The minimum direct gap of CdP2 (Pna2_1) as a function of biaxial strain in the (100) plane

At what biaxial strain in the (100) plane would the minimum direct gap of CdP2 (Pna2_1) reach 1.78 eV, within 0.02 eV? Calculations with optB88-vdW in SIESTA were used to find out. The atomic positions and cells came from an earlier relaxation with HSE06. Only a fixed set of settings was available for the simulations: -1, 0, +1 and +2 %.

Starting at +2 %, the calculation returned 1.48 eV.
Since the first run, at one end of the settings, had landed too low, the remaining candidates all lay on one side of it. The calculation at +1 % followed and returned 1.64 eV.
According to a linear estimate from the last two points, the target lay at about +0.1 %. The run at 0 %, the nearest setting, gave 1.78 eV.
This result fell within the tolerance, so no further runs were needed. In all, the search took three runs.